Which of 9 films with (110) faces has an electron affinity of 4.9 eV, within 0.1 eV? We answer this one candidate at a time. Each calculation uses LDA in Quantum ESPRESSO. The structures used here come from a relaxation with r2SCAN.

The band gaps below are taken from earlier calculations, one per candidate.

| candidate | crystal structure | film | band gap (eV) |
|---|---|---|---|
| ZnO(110) | zinc blende | 11.3 Å | 1.07 |
| In2SbAs(110) | I-42d | 6.7 Å | 0.27 |
| BP(110) | zinc blende | 9.6 Å | 0.37 |
| Na2PtH6(110) | Fm-3m | 7.7 Å | 3.52 |
| CdSe(110) | zinc blende | 11.0 Å | 1.05 |
| LaSO(110) | Cmce | 10.7 Å | 1.73 |
| MgTe2(110) | Pa-3 | 12.4 Å | 0.89 |
| SnC(110) | zinc blende | 8.9 Å, H-capped | 1.75 |
| SiO2(110) | C222_1 | 4.4 Å | 5.53 |

Among films with (110) faces, a larger band gap mostly goes with a smaller electron affinity. Earlier results show this. We use it to pick the next candidate. First candidate: SiO2(110), with an electron affinity of 3.1 eV. Too low. The next candidate needs a smaller band gap. We take Na2PtH6(110), at 3.52 eV. The result is 2.8 eV. This result of Na2PtH6(110) runs against the guide. So the band gap is not the only thing that counts. We go on with the search. With the result too low, a candidate with a smaller band gap is selected, namely BP(110) at 0.37 eV. It yields 5.4 eV. Draw a straight line through the last two points. It meets the target near a band gap of 0.98 eV. CdSe(110) is closest, at 1.05 eV, and yields 4.8 eV. The result meets 4.9 eV. So this crystal is the answer.